This section searches 13 phosphorus-doped crystals for one whose substitution energy is 7.6 eV, within 0.3 eV. Each candidate is calculated separately with HSE06 in the unnamed plane-wave code.

Values of change in volume per atom from earlier calculations are available for all candidates and are given below.

```
candidate    crystal structure                     defect  change in volume (%)
SrCa4O5                   C2/m  P-doped, cell of 30 atoms                  5.29
NbB                       Cmcm  P-doped, cell of 28 atoms                  1.84
Hf5Te4                    I4/m  P-doped, cell of 27 atoms                 −1.14
Sr2Ca2BiSbO               I4mm  P-doped, cell of 35 atoms                 −1.96
TiO2                  I4_1/amd  P-doped, cell of 30 atoms                  5.26
Nb3S4                   P6_3/m  P-doped, cell of 28 atoms                 −0.04
CuAsS                     Pnma  P-doped, cell of 48 atoms                 −0.65
HgS                zinc blende  P-doped, cell of 32 atoms                 −0.29
Sr3Al2O6                I4/mmm  P-doped, cell of 44 atoms                  4.31
Cd5S4O                   I-4m2  P-doped, cell of 30 atoms                  0.34
ZnTe               zinc blende  P-doped, cell of 32 atoms                  1.12
Cu2GeSe2S               Cmc2_1  P-doped, cell of 36 atoms                 −0.21
MgAl2O4                   Cmcm  P-doped, cell of 70 atoms                  2.99
```

Earlier results for phosphorus-doped crystals show that a larger change in volume per atom mostly goes with a higher substitution energy. This tendency guided the choice of candidates.

1. Starting with P-doped Hf5Te4, the calculated value is −0.4 eV.
2. To raise the result, a candidate with a larger change in volume per atom is selected: P-doped Sr3Al2O6 (4.31 %), giving 7.7 eV.

Its value lies within the tolerance, and it is thus the crystal sought.